Among 11 crystals that contain titanium, we look for a density of states near the Fermi level of 0.84 states/eV per atom, allowing 0.02 states/eV per atom. Candidates are calculated one after another with PBEsol in the unnamed code.

For each candidate, the volume per atom is already known from earlier calculations:

```
candidate           volume per atom (Å³)
TiCoN2 (P3m1)                        9.5
Ti2AlN (R-3m)                       13.0
Ti2MoCN2 (I4mm)                      9.7
BaNaTi2O6 (P4/mmm)                  12.0
Ti2CuAg (P4mm)                      15.1
Hf3TiC4 (P4/mmm)                    11.7
TiTaV2Ge2 (P4mm)                    14.8
Ti2PtRh (P4/mmm)                    14.9
Ti2Cr2MoN5 (R3m)                     9.1
TiTaSi (P-62m)                      15.4
MgZr2Ti (P4/mmm)                    20.9
```

Earlier results for crystals that contain titanium show that those with a larger volume per atom mostly have a higher density of states near the Fermi level, which guides our choice among them. Our first calculation, for Ti2MoCN2, yields 0.42 states/eV per atom. The result is below the target. Next is TiTaV2Ge2, with a larger volume per atom of 14.8 Å³, giving 0.45 states/eV per atom. The value is too low, and MgZr2Ti, having a larger volume per atom of 20.9 Å³, is therefore examined. It gives 0.93 states/eV per atom. The result is above the target. Next is TiTaSi, with a smaller volume per atom of 15.4 Å³, giving 0.84 states/eV per atom. That matches the target of 0.84 states/eV per atom, so this is the crystal sought.